Which of these 12 crystals that contain iodine has a formation energy of -0.54 eV/atom, within 0.05 eV/atom? I answered this with PBE+D3(BJ) calculations in GPAW, one candidate after another. For reference, here is the volume per atom of every candidate from earlier calculations.

```
candidate	volume per atom (Å³)
ZnPb2I6 (P3m1)	37.74
YTaIBr7 (P1)	33.64
GaCuI4 (C2/m)	30.68
IrAsI (P3m1)	22.31
Hg2PI (R3m)	31.86
CuI (P3m1)	25.77
HfI4 (P2/c)	39.81
ZrMoPI (Pmm2)	20.48
PbI2 (CdI2 type)	41.78
TaPtAs2I2 (Pm)	24.91
Zn4P2IBr (P3m1)	24.28
Cs2RbI3 (I4/mmm)	54.70
```

Among crystals that contain iodine, a larger volume per atom has mostly gone with a lower formation energy in earlier results, so I let that guide which candidate to try.

Starting with PbI2, I obtain a formation energy of -0.95 eV/atom. The value falls short, so the next candidate is YTaIBr7, with the smaller volume per atom of 33.64 Å³. I get -1.46 eV/atom. Against the rule of thumb, YTaIBr7 takes the value further from the target. So the volume per atom is not the only factor, and the search continues. To bring the value up I go to a smaller volume per atom: ZrMoPI at 20.48 Å³ gives -0.50 eV/atom. So this is the one, found after three runs.